This entry follows a search among 8 crystals with the Heusler structure that contain rhodium for an elastic constant C11 of 121.08 GPa, to within 6.00 GPa. Each candidate was calculated in turn with MACE-MPA-0 in MACE 0.3.16.

Previous calculations already provide the formation energy for all candidates. They are collected in the table.

<table>
<tr><th>candidate</th><th>formation energy (eV/atom)</th></tr>
<tr><td>Al2RhRu</td><td>-0.9256</td></tr>
<tr><td>FePd2Rh</td><td>0.1233</td></tr>
<tr><td>Zn2RhRu</td><td>-0.1037</td></tr>
<tr><td>MnRh2Sn</td><td>-0.4718</td></tr>
<tr><td>VCd2Rh</td><td>0.1230</td></tr>
<tr><td>FeNi2Rh</td><td>0.0797</td></tr>
<tr><td>Fe2CoRh</td><td>-0.0259</td></tr>
<tr><td>Al2CuRh</td><td>-0.6378</td></tr>
</table>

The choice is guided by earlier results for crystals with the Heusler structure that contain rhodium. In these, crystals with a higher formation energy mostly have a lower elastic constant C11.

The first candidate is Zn2RhRu, whose elastic constant C11 comes out at 207.09 GPa. Above the target, so the search turns to a higher formation energy. For FePd2Rh, with a formation energy of 0.1233 eV/atom, the result is 124.02 GPa. So this is the crystal we were after, and no further candidates need checking.